This search asks at which biaxial strain in the (100) plane Mg3HgO4 (Cmmm) reaches a band gap of 2.17 eV, within 0.02 eV. GPAW with HSE06@PBE supplies the values. PBE provides the relaxed crystal structures that these calculations start from. Only the settings -2.25, -1.5, -0.75 and 0 % are available for a run, and the search stays within them.

We start at -0.75 % and obtain 2.13 eV. The result lies below the target, and one run leaves the direction open. We therefore calculate at 0 % and find 2.06 eV. A linear estimate gives about -1.18 %. Since -1.5 % is the nearest available setting, we run it and get 2.22 eV. Between -1.5 % and -0.75 %, which sit next to each other among the settings, the result crosses 2.17 eV. Neither value lies within the tolerance, so the search ends without a match. -0.75 % gives the nearest result, 2.13 eV. Interpolating linearly, the target falls at about -1.08 %.